GeSe (single layer): the share of Se replaced by Te that gives a chosen band gap

Goal: the share of Se replaced by Te at which the band gap of GeSe (single layer) reaches 1.39 eV, within 0.02 eV. Calculations use HSE06 in VASP 6.6.1. Relaxation of the structures preceded these runs and used PBE. The available settings are 0, 25, 50, 75 and 100 %. No others can be run.

The first run is at 75 %. It gives 1.29 eV. Below target. With one point the trend is unknown, so 25 % is tried next. Result: 1.46 eV. A straight line through the last two runs reaches the target at about 46 %. The nearest available setting is 50 %. It gives 1.39 eV. This is within the tolerance. The search ends here.